Here we search 17 crystals that contain selenium for a longitudinal speed of sound of 3.99 km/s, allowing 0.08 km/s. The calculations use PET-OMat-S in UPET and treat one candidate at a time.

For reference, we list the volume per atom of each candidate. These values come from earlier calculations.

```
candidate      structure  volume per atom (Å³)
CdPbSe2           P6_3mc                31.605
Ga4FeAgSe8            C2                25.325
Mg4Hg2SeS5          P3m1                24.927
Ge2TeSe             R-3m                24.877
Al4TeSeS2             Pm                27.003
InAgSe2             Amm2                29.291
Ba4Y2ScAlSe10         Cm                30.502
Pb5SeS4             Immm                27.668
Zr2FeRuSe2           R3m                17.822
Mg5Se2S3             R3m                24.584
ZnHgSe2             P3m1                27.088
Zn4BeSe5           I-4m2                22.299
Cd3TeSeS            Imm2                30.599
Cd3Hg2SeS4           R3m                27.210
ZnCdSe2              R3m                26.695
Cd4TeSeS2           P3m1                29.489
CaCu2SnSe3S           Cm                25.382
```

To choose among the candidates, we use a trend seen in earlier results for crystals that contain selenium: those with a larger volume per atom mostly show a lower longitudinal speed of sound. We start the search with Mg5Se2S3 and obtain 5.36 km/s. We are above the target, and a crystal with a larger volume per atom comes next: Cd3TeSeS, at 30.599 Å³. Its result is 3.49 km/s. From a linear estimate based on the last two runs, the target should lie at a volume per atom near 28.991 Å³. The closest candidate left is InAgSe2, with 29.291 Å³. Its result is 3.23 km/s. The calculation for InAgSe2 moved away from the target. This shows that the volume per atom is not the only thing that counts, and we continue. We are below the target, and a crystal with a smaller volume per atom comes next: CaCu2SnSe3S, at 25.382 Å³. Its result is 3.80 km/s. A linear estimate gives a volume per atom of about 24.079 Å³. Among the remaining candidates, Ge2TeSe comes closest at 24.877 Å³. It gives 4.01 km/s. This crystal is the one we were looking for, so the search ends here.